The search asks which of 11 crystals that contain zirconium has a shear modulus of 96.7 GPa, within 2.0 GPa. The shear modulus is calculated with SevenNet-l3i5 in SevenNet, one candidate at a time.

The following table lists the candidates together with their volume per atom, which earlier calculations had already provided.

| candidate | volume per atom (Å³) |
|---|---|
| ZrNi6Mo (Pmm2) | 12.48 |
| BaZr2PbO6 (P4/mmm) | 15.18 |
| ZrHfNb2VN5 (Imm2) | 10.99 |
| ZrGeSn2O8 (Pm) | 12.07 |
| ZrO2 (Pca2_1) | 11.81 |
| Sr3ZrRuO7 (I4mm) | 14.58 |
| ZrWMo2N4 (P-3m1) | 10.82 |
| Zr2SO3 (Pmn2_1) | 12.34 |
| Zr4Ta3VC4N4 (P3m1) | 12.03 |
| Zr2V2SiGe (P4mm) | 16.79 |
| Zr2MoN3 (Immm) | 11.76 |

In earlier results for crystals that contain zirconium, a lower shear modulus mostly appears together with a larger volume per atom, and the search used this relation to decide which candidates to calculate. The search begins with ZrO2, and the calculation gives 89.6 GPa. The value falls short, so ZrHfNb2VN5 is calculated next, as its volume per atom of 10.99 Å³ is smaller. This gives 73.7 GPa. The result for ZrHfNb2VN5 moved away from the target, against the rule of thumb, which shows that the volume per atom is not all that matters. The search continues from here. To bring the value up, the search turns to ZrWMo2N4, which has a smaller volume per atom of 10.82 Å³. Its result is 97.9 GPa. This crystal is the one that was looked for, and the search stopped here.